Finding the share of Ba replaced by Pb that gives BaSe (rock salt) the wanted band gap

At which share of Ba replaced by Pb does BaSe (rock salt) have a band gap of 0.7 eV? We accept a deviation of 0.1 eV. The calculations use PBE in VASP 6.6.1. The available settings are 0, 25, 50, 75 and 100 %. No other values can be used.

First we calculate at 100 %. This gives 0.4 eV. The first run used the setting at one end of the range, and its value is too low. Only settings on one side are left. The next run uses 75 %. It gives 0.7 eV. That meets the target of 0.7 eV. No more runs are needed.